This section identifies which of 13 crystals of three elements has an effective hole mass of 2.55 mₑ, within 0.09 mₑ. The effective hole mass is calculated for one candidate at a time with LAK in VASP 6.6.1. The calculations start from structures that had already been relaxed with PBEsol.

Each candidate's minimum direct gap has been determined in earlier calculations. The values are as follows.

| candidate | minimum direct gap (eV) |
|---|---|
| Cs3I2Br (P4/mmm) | 4.555 |
| In3AsP2 (Cm) | 1.220 |
| AlGaO3 (Cm) | 4.402 |
| ScBN2 (P3m1) | 2.513 |
| Ti3SiO8 (P2/m) | 2.099 |
| MgSc2O4 (I4/mmm) | 3.693 |
| MgAl2O4 (spinel) | 6.391 |
| MgZn2S3 (Pmn2_1) | 3.543 |
| In3BN4 (Pm) | 0.643 |
| Mg3CdTe4 (Cm) | 2.610 |
| Si5SnC6 (P3m1) | 3.298 |
| CdPb3Te4 (R-3m) | 1.239 |
| GaInO3 (P6_3/mmc) | 2.723 |

In earlier work on crystals of three elements, crystals with a larger minimum direct gap were mostly found to have a larger effective hole mass. The search uses this tendency to select candidates.

Calculated first, CdPb3Te4 has an effective hole mass of 0.23 mₑ. A result below the target calls for a crystal with a larger minimum direct gap. The next candidate, Cs3I2Br (4.555 eV), gives 1.10 mₑ. This is too low, so a crystal with a larger minimum direct gap is taken next: MgAl2O4, whose minimum direct gap is 6.391 eV. It gives 2.51 mₑ. This crystal is therefore the one sought, and the search ends.